The aim is to find, among 14 crystals that contain oxygen, a crystal whose mean nearest-neighbour distance equals 2.5058 Å to within 0.0300 Å. Candidates are evaluated successively by HSE06 calculations with the unnamed plane-wave code.

For every candidate, the mean atomic mass is available beforehand and is summarized in the table.

| candidate | mean atomic mass (u) |
|---|---|
| Ga2O3 (C2/m) | 37 |
| MnCuO2 (I4_122) | 38 |
| Zn4S3O (P6_3mc) | 47 |
| LaLuAl2O6 (P4/mmm) | 46 |
| Y2O3 (R-3c) | 45 |
| Ti3GeN4O2 (P1) | 30 |
| SrCa3Nb2O9 (P-3m1) | 36 |
| La2BiO2 (I4/mmm) | 104 |
| NbGaO4 (P2/c) | 38 |
| CaCo2O6 (P-31m) | 28 |
| Gd4BiSbO4 (Pmmn) | 102 |
| ZrTiO2 (P321) | 43 |
| MgMnW2O8 (P-1) | 48 |
| VO2 (P4_2/mnm) | 28 |

Among crystals that contain oxygen, previous calculations indicate that a higher mean atomic mass generally accompanies a larger mean nearest-neighbour distance, and the selection is made accordingly. For the first candidate, MnCuO2, the calculation yields 1.9384 Å. The result being too low, the search proceeds to La2BiO2, whose mean atomic mass of 104 u is higher. It returns 2.6352 Å. This result is too high, so a crystal with a lower mean atomic mass is chosen next: Gd4BiSbO4, with a mean atomic mass of 102 u. It gives 2.5140 Å. This identifies the crystal sought, and no further candidates need to be examined.